I looked for the share of Zr replaced by Ti at which ZrHfS4 (P-3m1) has a volume per atom of 22.2 Å³, within 0.1 Å³. The runs used r2SCAN+D3(BJ) in the unnamed plane-wave code. The calculations can only be done at 0, 25, 50, 75 and 100 %, so those are the values to pick from.

The starting point was 50 %, which gave 21.7 Å³. The value was too low. With one point I didn't know the direction, so I tried 75 %. That gave 21.2 Å³. From the last two runs, a linear estimate gives roughly 25 %. So I ran 25 %, the nearest setting. That gave 22.1 Å³. This lies within the tolerance of the target. The search took three runs.